We search 13 silver-doped crystals for one with a change in volume per atom of -1.547 %, give or take 0.100 %, running PBE in VASP 6.6.1 for one candidate at a time. For each candidate, the distance to the site's neighbours is already known from earlier calculations. The table collects these values.

```
candidate  crystal structure                                                                defect  mean distance to neighbours (Å)
LuInCu2              Heusler                                            Ag-doped, cell of 32 atoms                            2.816
Hf2Al3Pd                R-3m                                            Ag-doped, cell of 24 atoms                            2.650
PtRu5                  P-6m2  Ag-doped, +1.5% biaxial strain in the (0001) plane, cell of 24 atoms                            2.753
Ca2Sn                   Pnma                                            Ag-doped, cell of 24 atoms                            3.093
Mg14ZnGa                Amm2                                            Ag-doped, cell of 32 atoms                            3.074
Mg2TiO4                 Imma                                            Ag-doped, cell of 28 atoms                            2.157
Ti2CdNiO6                 R3                                            Ag-doped, cell of 40 atoms                            2.337
Cu                       fcc                                            Ag-doped, cell of 27 atoms                            2.627
IrRu                    R-3m                                            Ag-doped, cell of 32 atoms                            2.763
LaAu2Si2              I4/mmm                                            Ag-doped, cell of 25 atoms                            2.631
Cu3Sn2Bi               P-3m1                                            Ag-doped, cell of 36 atoms                            2.728
MgCdSn2O6                 R3                                            Ag-doped, cell of 40 atoms                            2.313
Rb3AuO2                 R-3c                                            Ag-doped, cell of 24 atoms                            2.037
```

For silver-doped crystals, earlier results link a larger distance to the site's neighbours to a smaller change in volume per atom in most cases. That guides which candidate comes next. Starting candidate Ag-doped PtRu5. Result: 0.595 %. Above target, so a larger distance to the site's neighbours is next: Ag-doped Ca2Sn (3.093 Å) gives -3.624 %. We fit a straight line to the last two results and find a distance to the site's neighbours of about 2.926 Å. Among the rest, Ag-doped LuInCu2 (2.816 Å) is nearest. It gives -0.356 %. The result lies above the target. Next is Ag-doped Mg14ZnGa, whose distance to the site's neighbours is larger (3.074 Å), and it yields -1.501 %. That settles it. This crystal is the one sought, found after four runs.